Formation energy of crystals that contain niobium and selection of a candidate

Among 9 crystals that contain niobium, a crystal with a formation energy of -0.55 eV/atom ± 0.03 eV/atom is sought. Candidates are calculated one after another using GPAW at the PBE level.

For guidance, the mean atomic mass of every candidate, known in advance, is tabulated below.

| candidate | structure | mean atomic mass (u) |
|---|---|---|
| NbCo6Mo | P4/mmm | 67.81 |
| ScNb2AsS4 | P-3m1 | 54.24 |
| NbVC2 | P4/mmm | 41.97 |
| NbWC2 | Imm2 | 75.19 |
| ZrHfTaNbO8 | Cmm2 | 55.96 |
| Nb4Pt3P8 | P-4m2 | 80.31 |
| Ta2NbVGe2 | P3m1 | 108.50 |
| Hf2NbNiSi4 | Pm | 77.61 |
| TiNbSi | P3m1 | 56.29 |

The choice of candidates is guided by earlier results for crystals that contain niobium, in which a higher mean atomic mass mostly goes with a higher formation energy.

1. A first calculation for Ta2NbVGe2 gave a formation energy of 0.09 eV/atom.
2. Since the value was above the target, Nb4Pt3P8 was tried next, with a lower mean atomic mass of 80.31 u. The result was -0.48 eV/atom.
3. A straight line through the last two results put the target at a mean atomic mass of about 76.85 u. Of the remaining candidates, Hf2NbNiSi4 came nearest (77.61 u) and gave -0.54 eV/atom.

With this result inside the tolerance, the search among the crystals was concluded after three runs.